Out of 9 crystals of space group P-43m, I want one whose minimum optical phonon frequency comes to 67 cm⁻¹ within 5 cm⁻¹. The calculations use PET-OMat-S in UPET 0.3.1, and I do them for one candidate at a time. The table below lists the bulk modulus of each candidate from earlier calculations.

```
candidate  bulk modulus (GPa)
Ge5C3                     125
Y3GaN4                    110
Al4SbAs3                   62
Mn4SnN4                   108
Si5C3                     159
Mg4MoN4                   129
Sr4GeBr4                   23
Ca4GeBr4                   26
Sn5C3                      78
```

Earlier results for crystals of space group P-43m show that those with a higher bulk modulus mostly have a higher minimum optical phonon frequency. I used this to guide the choice.

First run: Y3GaN4, giving 142 cm⁻¹. Since the result is above the target, I picked a crystal with a lower bulk modulus: Sn5C3, at 78 GPa. It gives 69 cm⁻¹. That matches the target of 67 cm⁻¹, and the search ends after two runs.